Which of 15 crystals that contain antimony has an electronic permittivity of 10.520, give or take 0.400? To answer this, we calculate the electronic permittivity of one candidate after another, using PBE in Quantum ESPRESSO 7.5.

From earlier calculations we know the band gap of each candidate, and these values are collected in the table that follows.

```
candidate      structure  band gap (eV)
BSb          zinc blende           0.77
NaSbO3               R-3           2.63
SrSb2O6            P-31m           2.75
Cs2AgSbCl6         Fm-3m           1.39
Al2SbP                Cm           1.12
Sr2AlSbO6          Fm-3m           1.84
TiCoSb      half-Heusler           1.07
BiSbO4              Cmmm           0.82
Li3Sb              Fm-3m           0.71
K4Ag2SbAs           Amm2           1.13
BaSb2O6            P-31m           2.84
CsKAgSbCl6         F-43m           1.34
KNaNbSbO6          F-43m           2.27
LiBeSb          P6_3/mmc           0.96
Li3Sb           P6_3/mmc           0.50
```

We can guide the search with a trend seen in earlier results for crystals that contain antimony: where the band gap is larger, the electronic permittivity is mostly lower.

The calculation for LiBeSb, our first candidate, yields 14.666.

Too high. A crystal with a larger band gap should bring us closer, so we try Sr2AlSbO6 with 1.84 eV, which gives 4.027.

From the last two results, a linear estimate gives a band gap of roughly 1.30 eV. Among the candidates left, CsKAgSbCl6 is nearest with 1.34 eV. The result is 4.292.

Because the value is below the target, we look for a smaller band gap and take Al2SbP (1.12 eV). Its result is 10.410.

This is the crystal we wanted, found after four runs.